# The biaxial strain in the (0001) plane at which BN (P6_3/mmc) attains a prescribed mean nearest-neighbour distance

We search for the biaxial strain in the (0001) plane that gives BN (P6_3/mmc) a mean nearest-neighbour distance of 1.4223 Å within 0.0030 Å. The mean nearest-neighbour distance is calculated with r2SCAN+rVV10 in VASP. Only the settings -1.5, 0, +1.5 and +3 % are available for calculation.

The search starts at 0 %, which gives 1.4441 Å.

The last result was too high. The relevant physical fact is that stretching a crystal usually moves its atoms apart. Accordingly, −1.5 % was chosen next. This run gave 1.4225 Å. The deviation from 1.4223 Å is within the tolerance. In total, the search took two runs.